# The band gap of CeO2 (fluorite) as a function of volume per atom

The question here: at what volume per atom does the band gap of CeO2 (fluorite) reach 2.09 eV, within 0.01 eV? We answer it with r2SCAN+D4 calculations in the unnamed code. In this set of calculations, runs are possible at 13.05, 13.194, 13.316, 13.355, 13.582 and 13.848 Å³ and nowhere in between.

The first run, at 13.582 Å³, gives 2.16 eV.

This lies above the target. To see which way the value moves, we run at 13.194 Å³ as well and get 2.26 eV.

Going by a straight line through the two latest runs, the target sits at about 13.854 Å³. We run at 13.848 Å³ and obtain 2.09 eV.

This is within the tolerance, and no further runs are needed.